### Locating the biaxial strain in the (11-20) plane at which Ga2InAsN2 (P3m1) reaches a set mean nearest-neighbour distance

For Ga2InAsN2 (P3m1), we look for the biaxial strain in the (11-20) plane at which the mean nearest-neighbour distance equals 2.068 Å to within 0.002 Å. Each run uses PBEsol in VASP. The available runs cover -3, -2, -1 and 0 % and no other settings.

The search begins at 0 %, which gives 2.096 Å. The value so far is too high. Since stretching a crystal usually moves its atoms apart, the next run moves to -1 %. It gives 2.082 Å. A straight line through the last two runs reaches the target at about -2.0 %. The nearest available setting is -2 %, which gives 2.069 Å. That meets the target of 2.068 Å within the tolerance. The search ends after three runs.